### Selection from crystals that contain potassium by minimum direct gap

Calculations with MS2 (GPAW) were run on one candidate after the other to find which of 9 crystals that contain potassium has a minimum direct gap of 2.64 eV, with a tolerance of 0.20 eV. The geometries used here come from an earlier relaxation with PBE. For each candidate, the known mean atomic mass is given in the following table.

| candidate | structure | mean atomic mass (u) |
|---|---|---|
| KCl | rock salt | 37 |
| RbKMg2F6 | Fm-3m | 29 |
| KAuSeO6 | P312 | 46 |
| K2HgSiSe4 | I-4 | 78 |
| KNaTe | Pnma | 63 |
| KTlSnF6 | P3m1 | 53 |
| KCl | CsCl type | 37 |
| RbKZn2F6 | Fm-3m | 37 |
| KTlF4 | I4/mcm | 53 |

The choice of candidates was guided by earlier results for crystals that contain potassium, in which those with a higher mean atomic mass mostly show a smaller minimum direct gap.

1. The first candidate is KCl (rock salt), with a calculated minimum direct gap of 5.67 eV.
2. Too high. A crystal with a higher mean atomic mass is chosen, KNaTe (63 u), and gives 2.55 eV.

This matches 2.64 eV within the tolerance, and the search ends with this crystal.